At what strain along [100] under uniaxial stress does the mean nearest-neighbour distance of Zr2HfPdSi4 (Pm) reach 2.5680 Å, within 0.0020 Å? Calculations with r2SCAN in VASP answer this. The choice of setting is limited to 0, +1.2, +2.4 and +3.6 %.

Start at 0 %. This gives 2.5369 Å. The value so far is too low. Since stretching a crystal usually moves its atoms apart, the next setting is +1.2 %. It gives 2.5435 Å.

The last step went the right way, but not far enough. We go further, to +2.4 %, and get 2.5564 Å. A straight line through the last two runs reaches the target near +3.5 %. The nearest available setting is +3.6 %, which gives 2.5687 Å. Close enough to the target of 2.5680 Å. The search ends after four runs.